The question is which of 13 films that contain aluminium has a band gap of 4.2 eV, within 0.2 eV. The band gap is calculated with r2SCAN in the unnamed code, one candidate at a time.

From earlier calculations we already know the mean nearest-neighbour distance of each candidate:

| candidate | crystal structure | film | mean nearest-neighbour distance (Å) |
|---|---|---|---|
| ZnAlPS(11-20) | – | 13 Å, P at the surface | 2.30 |
| Al3CuRu2(110) | P4/mmm | 8.6 Å | 2.52 |
| LiAlO2(11-20) | R-3m | 14.0 Å | 1.90 |
| Al3In3Sb2AsP3(10-10) | P31m | 18.9 Å | 2.50 |
| Al2CuIr(110) | Cmme | 10.8 Å | 2.51 |
| AlIn2SbP2(100) | I4mm | 3.7 Å | 2.43 |
| Ba3Al2Si2(010) | – | 10 Å, Ba at the surface | 2.88 |
| Y2AlRe2Sb(010) | Amm2 | 8.4 Å | 2.69 |
| AlInBiAs(11-20) | R3m | 15.6 Å | 2.57 |
| Al2O3(11-20) | R-3 | 9.6 Å | 1.80 |
| Al2Ga2InSb5(11-20) | R3m | 6.6 Å | 2.67 |
| Al2GaP3(11-20) | P3m1 | 7.7 Å | 2.33 |
| AlGa2SbAs2(11-20) | P3m1 | 8.2 Å | 2.47 |

Earlier results for films that contain aluminium show that those with a larger mean nearest-neighbour distance mostly have a smaller band gap. That is a useful guide when choosing the next candidate. The calculation for Y2AlRe2Sb(010), the first candidate, gives 0.0 eV. Too low. A smaller mean nearest-neighbour distance should help, so LiAlO2(11-20) is next, with a mean nearest-neighbour distance of 1.90 Å, and it gives 4.3 eV. So this crystal is the one, found after two runs.